**Search over share of Te replaced by Se for a target lattice parameter b of Te (P3_121)**

The aim was to find the share of Te replaced by Se at which the lattice parameter b of Te (P3_121) reached 4.0356 Å, within 0.0100 Å. This was determined by calculations with LDA in GPAW 26.7.0. Only the settings 0, 33.3, 66.7, 83.3 and 100 % were accessible to the calculations.

The initial setting was 0 %, for which 4.2557 Å was obtained. Because the opening run sat at an extreme of the range and its result exceeded the target, the search continued from the one side left open. Setting 33.3 % was tried next and yielded 4.1241 Å. A linear estimate put the target at approximately 56 %. The closest setting that could be used was 66.7 %, where the result was 4.0307 Å. This met the target of 4.0356 Å within the tolerance, and no further runs were made.